So we have 11 crystals of three elements to pick from. Target minimum direct gap: 4.9 eV, tolerance 0.2 eV. Calculations are HSE06 in the unnamed code, one crystal at a time. The structures weren't relaxed with the same method. That was done beforehand with PBEsol.

Here's the mean atomic mass of each candidate. That part is known already.

| candidate | mean atomic mass (u) |
|---|---|
| TiSiO4 (P-3m1) | 23.32 |
| MgZn4S5 (R3m) | 44.61 |
| LiNbO3 (P2_1/c) | 29.57 |
| Cs2PdI6 (Fm-3m) | 125.96 |
| Ga5AsP4 (R3m) | 54.74 |
| ZnPb6Te7 (R-3m) | 157.27 |
| Zr3HfO8 (R-3m) | 48.35 |
| TiPtGe (half-Heusler) | 105.19 |
| TiSi3O8 (P3m1) | 21.68 |
| NaScSe2 (R-3m) | 56.47 |
| Al2SbP (R3m) | 51.67 |

For crystals of three elements, a higher mean atomic mass mostly goes with a smaller minimum direct gap. That is what earlier results show. So it guides our choice.

Let's begin with Al2SbP. We get 1.1 eV. The value is too low, so we move to a lower mean atomic mass. We take TiSi3O8 (21.68 u) and get 6.2 eV. The straight line through the last two results hits the target near 29.32 u in mean atomic mass. Of the crystals left, LiNbO3 is nearest, with 29.57 u. It comes out at 4.9 eV. That is close enough to 4.9 eV. We are done after three runs.